The aim of this part of the work was to locate the thickness of a film with (001) faces for which the density of states near the Fermi level of WMo2 (I4/mmm) equals 0.981 states/eV per atom within a tolerance of 0.060 states/eV per atom. The calculations were carried out with LDA in VASP. All calculations were performed on structures that had previously been relaxed with PBEsol. Since runs are possible only at 4.7, 9.4, 14.1 and 18.8 Å, the answer is restricted to these values.

The search started from 4.7 Å, which gives a value of 2.034 states/eV per atom. With the first run at the edge of the range giving too high a value, the search could continue in one direction only, and the run at 14.1 Å then gave 0.806 states/eV per atom. Because the values at 4.7 Å and 14.1 Å lie on either side of the target, the following run was placed at 9.4 Å, in between, and gives 0.952 states/eV per atom. This value lies within the tolerance, so the search was complete after three runs.